### Determination of the share of Ga replaced by Al that gave Ga2TeS2 (I4_1md) the wanted transverse speed of sound

The objective was a transverse speed of sound of 2.47 km/s (tolerance 0.01 km/s) for Ga2TeS2 (I4_1md), adjusted through the share of Ga replaced by Al. Runs were done in the unnamed plane-wave code with PBEsol. The calculations could be set up at 25, 50, 75 and 100 % and at no other settings.

At 75 %, the initial run yielded 2.37 km/s.

The first value was below the target. A probe at 25 % was made next and yielded 2.20 km/s.

Since the step had gone the wrong way, the next run was made at 100 %, giving 2.47 km/s.

The tolerance was met, and the search ended here.